Finding a target volume per atom among crystals that contain indium

Candidates are 12 crystals that contain indium. Want volume per atom at 14.80 Å³, within 0.50 Å³. PBEsol in VASP, one at a time.

Mean atomic mass is already known for every candidate. Listed below.

```
candidate       structure  mean atomic mass (u)
YGaIn2N4             P3m1                  55.5
LuScIn2O6           I-42m                  54.6
GaIn3Te3Se           Immm                 109.5
Ga2In2As3P             Cm                  78.1
GaIn4P5               I-4                  68.4
GaIn2S3             P-3m1                  65.9
InAgSn               P3m1                 113.8
Ga4In4Bi3SbAs4        R3m                 111.7
InCuO                C2/m                  64.8
GaIn3As3P            Pmm2                  83.7
In2Pb2O5             Ima2                  80.4
Ba2InBiO6          P4/mmm                  69.4
```

Among crystals that contain indium, earlier results link a higher mean atomic mass to a larger volume per atom in most cases. The choice follows this.

Started with GaIn3Te3Se. Got 27.05 Å³. The value is too high. With a lower mean atomic mass of 64.8 u, InCuO is next and gives 16.51 Å³. From the last two results, a straight line points to a mean atomic mass of about 57.5 u. Ran YGaIn2N4 (55.5 u): 15.04 Å³. This is the crystal we were looking for. The search ends.